Which of 11 crystals that contain platinum has a Fermi velocity of 10.20 ×10⁵ m/s, within 0.30 ×10⁵ m/s? I calculate the Fermi velocity with WC in Elk 10.4.9, one candidate at a time. The geometries were fixed in advance by a relaxation with r2SCAN, and these calculations used them as they were. The following list shows the mean atomic mass of all candidates, which is available before the search begins.

```
candidate     structure  mean atomic mass (u)
Pt3Sn        Cu3Au type                 176.0
Pt3Mo            I4/mmm                 170.3
Ga2Pt      antifluorite                 111.5
ScGaPt2         Heusler                 126.2
AgPt               R-3m                 151.5
Al2Pt      antifluorite                  83.0
Pt3Ge        Cu3Au type                 164.5
ScInPt2         Heusler                 137.5
In2Pt      antifluorite                 141.6
ScPt2Sn         Heusler                 138.5
AuPt               R-3m                 196.0
```

Earlier results for crystals that contain platinum show that those with a higher mean atomic mass mostly have a lower Fermi velocity. I use this to guide my choice. For ScInPt2, the first crystal I calculate, the result is 7.44 ×10⁵ m/s. The value falls short of the target, so I move to ScGaPt2, whose mean atomic mass of 126.2 u is lower. The calculation gives 7.01 ×10⁵ m/s. The rule of thumb fails for ScGaPt2: its result lies further from the target. So the mean atomic mass is only part of the picture, and I keep searching. To bring the value up, I go to a crystal with a lower mean atomic mass: Al2Pt (83.0 u). It gives 9.99 ×10⁵ m/s. This candidate is the one I wanted, found after three runs.